We next determine the biaxial strain in its plane that gives GeSe (single layer) a minimum direct gap of 1.024 eV, within 0.010 eV, through a series of PBEsol calculations in VASP. Runs are available at 0, +0.8, +1.6 and +3.2 % and at no other settings.

Our first calculation was done at +3.2 %. It yields 1.147 eV.

Because the first run was already at a limit of the range and came out too high, the remaining choices all fall on one side. +1.6 % was next in line and produced 1.018 eV. That result lies within the tolerance, and no further runs were needed. The search took two runs in total.